The question addressed here is which strain along [001] under uniaxial stress yields a mean nearest-neighbour distance of 2.100 Å for Ca3Al2N4 (C2/c), within 0.001 Å. It is answered by PET-OMat-S calculations in UPET 0.3.1. Runs can be carried out at -2, -1, 0, +1 and +2 % and at no other settings.

The first calculation, at -2 %, gives 2.088 Å. Because stretching a crystal usually moves its atoms apart, and the current value is too low, the search was moved to 0 %. There, 2.094 Å was obtained. Assuming a linear dependence between the last two points, the target would be reached at about +2.0 %. At +2 %, the nearest setting available, 2.100 Å is obtained. This is within the tolerance of the target, 2.100 Å, and the search was ended after three runs.